**Crystals of space group R3: screening by effective hole mass**

Calculations with LDA in CP2K are used to identify, among 12 crystals of space group R3, a crystal with an effective hole mass of 1.44 mₑ, within 0.07 mₑ. Candidates are taken one at a time. These calculations used structures relaxed in advance with PBE.

The band gap of each candidate, known from earlier calculations, is listed in the following table.

| candidate | band gap (eV) |
|---|---|
| AlFe2BiO6 | 0.60 |
| TiMn3O6 | 0.38 |
| LaSc2AlO6 | 4.04 |
| ScGa3O6 | 2.86 |
| Mg5ZnSe6 | 1.91 |
| Sc2GaInO6 | 2.92 |
| ZrTiZn2O6 | 3.17 |
| ScAlBi2O6 | 2.89 |
| AlGa3O6 | 2.84 |
| ScAlGa2O6 | 3.67 |
| ZnCd5Se6 | 0.32 |
| Mg4Ti2SiGeO12 | 3.16 |

The choice was guided by a trend found in earlier results for crystals of space group R3: where the band gap is larger, the effective hole mass is mostly larger as well.

ScAlGa2O6 is calculated first and gives 2.16 mₑ. The value exceeds the target. The next candidate therefore has a smaller band gap: AlGa3O6, at 2.84 eV, which gives 1.50 mₑ. This crystal is therefore the one sought.